The biaxial strain in the (001) plane at which Si6GeSnC4 (Cm) reaches a target density

We want to find the biaxial strain in the (001) plane at which the density of Si6GeSnC4 (Cm) reaches 4.15 g/cm³, within 0.01 g/cm³. We answer this with calculations using r2SCAN in the unnamed plane-wave code. Only the following settings are possible for the runs: -0.5, 0, +0.5 and +1 %.

We begin with a run at 0 %. It gives 4.12 g/cm³.
The value so far is too low. We know that stretching a crystal usually lowers its density. So the next run used -0.5 %. It gave 4.15 g/cm³.
This is within the tolerance, and the search is finished.